Here the question is which of 13 crystals of space group C2 reaches an effective hole mass of 1.62 mₑ, give or take 0.10 mₑ. The effective hole mass is computed for one candidate at a time, with PBE in VASP. Earlier calculations provide the band gap of all candidates, listed here.

| candidate | band gap (eV) |
|---|---|
| Si2SnS6 | 1.4 |
| Al2In2SbAs2P | 0.5 |
| ScInGe2O7 | 2.8 |
| Al3Ga2InSb6 | 0.4 |
| SiGe7Sn2C10 | 1.4 |
| Ba2Zn3PbO6 | 2.5 |
| Ge3Sn3N8 | 0.4 |
| SiGe2SnO8 | 2.8 |
| CdGe2SnO7 | 1.7 |
| LuB3O6 | 5.2 |
| YSc3AlGaN6 | 1.0 |
| ZnAl2P2I2 | 1.1 |
| SiSn2PbO8 | 0.4 |

We can use a trend from earlier results for crystals of space group C2: those with a larger band gap mostly show a larger effective hole mass.

The first candidate is CdGe2SnO7, and its effective hole mass comes out as 2.67 mₑ. This is too high, so we move to a crystal with a smaller band gap: Ge3Sn3N8, with 0.4 eV. It gives 1.57 mₑ. With this result inside the tolerance, the search stops here, after two runs.